## Searching crystals of space group P-6m2 for a target transverse speed of sound

Among 15 crystals of space group P-6m2, we seek one with a transverse speed of sound of 3.44 km/s, allowing a deviation of 0.07 km/s. Each candidate is calculated separately with SevenNet-l3i5, using SevenNet 0.13.0. The following table lists the candidates together with their volume per atom, which earlier calculations had already provided.

```
candidate,volume per atom (Å³)
MgHfInC,18.21
Sr2NiCuAs2,22.23
LuY2ScO6,14.36
In2CO,15.75
Sr2NiCuSb2,25.84
CrMo3C2N2,9.89
HfTiN2,10.63
La2HSeSF,19.84
AlGaIn2O6,11.63
LaYAl6,21.05
Zr2Ta3NbN6,11.20
HfNbC2,11.95
Hf2Ta3NbN6,11.12
AgAu2Pd,17.43
Sr2NiCuP2,20.52
```

Since earlier results for crystals of space group P-6m2 show that those with a larger volume per atom mostly have a lower transverse speed of sound, the volume per atom served as a guide in choosing the next candidate.

1. Calculating In2CO first yields a transverse speed of sound of 2.53 km/s.
2. To bring the value up, the search turns to CrMo3C2N2, which has a smaller volume per atom of 9.89 Å³. Its result is 3.46 km/s.

That result matches the target of 3.44 km/s, so this crystal is the one that was sought.